Among 12 crystals of two elements, I looked for one with a minimum optical phonon frequency of 46.55 cm⁻¹, within 5.00 cm⁻¹, calculating the minimum optical phonon frequency with PBEsol in GPAW 26.7.0 for one candidate at a time. From earlier calculations, the volume per atom of every candidate is already known. The values are as follows.

| candidate | structure | volume per atom (Å³) |
|---|---|---|
| CuSn | P4/nmm | 18.393 |
| ZrCd2 | cubic Laves | 20.317 |
| TaIr | P4/mmm | 15.632 |
| SnC | P6_3mc | 15.855 |
| Si3Ge | Fmm2 | 21.951 |
| SiGe11 | Cm | 22.708 |
| Be2C | antifluorite | 6.776 |
| Si3Ge7 | R3m | 22.038 |
| Ti3Cu | Cu3Au type | 15.063 |
| Si3N4 | P6_3/m | 10.561 |
| Si5Sn3 | Cmm2 | 24.887 |
| TiCu | Pnma | 13.979 |

To choose the next candidate, I relied on earlier results for crystals of two elements: those with a larger volume per atom mostly show a lower minimum optical phonon frequency.

The search began with ZrCd2, which gave 30.76 cm⁻¹. To bring the value up, the next crystal needed a smaller volume per atom. I took CuSn, with 18.393 Å³, and the result was 43.28 cm⁻¹. This crystal is therefore the one sought, found after two runs.